### Which of the single layers has the wanted effective hole mass

The task is to find, among 14 single layers, a crystal whose effective hole mass is 1.16 mₑ to within 0.10 mₑ. The effective hole mass is computed with PBEsol in VASP 6.6.1, one crystal after another. Previous calculations have already given the minimum direct gap of all candidates, summarised below.

```
candidate     minimum direct gap (eV)
W2TeS3                            1.6
Zn3SiPb2Cl18                      1.5
Ga3P2N                            1.2
PtTeSe                            1.2
CdBiSe2Cl                         0.8
Ge5SnSe3S3                        1.1
GeSnBi4Se8                        0.9
CaHBr                             4.1
W3MoTe8                           1.2
ZrTe2I2                           1.0
Mo2TeSe2S                         1.4
ScTeI                             1.7
Sb2Te2S                           0.8
TiGeO3                            2.0
```

Among single layers, a larger minimum direct gap has so far mostly gone with a larger effective hole mass. This guides the choice of the next candidate.

For Ge5SnSe3S3, the first crystal we calculate, the effective hole mass is 0.17 mₑ.

The result is below target, so TiGeO3, with a larger minimum direct gap of 2.0 eV, is next. It gives 1.16 mₑ.

So this is the crystal we were looking for.